The question here is which of 14 crystals that contain aluminium reaches a minimum direct gap of 4.745 eV, within 0.200 eV. Candidates are calculated one after the other with PBE, using FLEUR. Structural relaxation was done beforehand with LDA, and the values here were calculated on those structures. The search uses the mean atomic mass of each candidate, already known and given in this table.

| candidate | structure | mean atomic mass (u) |
|---|---|---|
| YAlN2 | P-6m2 | 36 |
| ScAlO3 | R-3 | 24 |
| Al2O3 | R-3c | 20 |
| Al2InN3 | P3m1 | 35 |
| La2AlGaO6 | C2/m | 47 |
| AlCuSeS | R3m | 50 |
| Ca2TaAlO6 | I4/m | 38 |
| ScAlInN3 | P3m1 | 38 |
| GaAlN2 | P3m1 | 31 |
| AlGaIn2O6 | Cm | 42 |
| GaAlAs2 | Pmc2_1 | 62 |
| InAlN2 | P-6m2 | 42 |
| GaAlN2 | Pmc2_1 | 31 |
| Al2InSb3 | P3m1 | 89 |

Among crystals that contain aluminium, earlier results suggest that the minimum direct gap mostly falls as the mean atomic mass rises. The search uses this to choose the next candidate. The search begins with Al2O3, which gives 6.497 eV. Too high, so the next choice is YAlN2, whose mean atomic mass is higher (36 u). The result is 0.547 eV. A linear estimate from the last two results places the target near a mean atomic mass of 25 u. The closest remaining candidate is ScAlO3, at 24 u. It gives 4.711 eV. With this result the search is complete. It took three runs in total.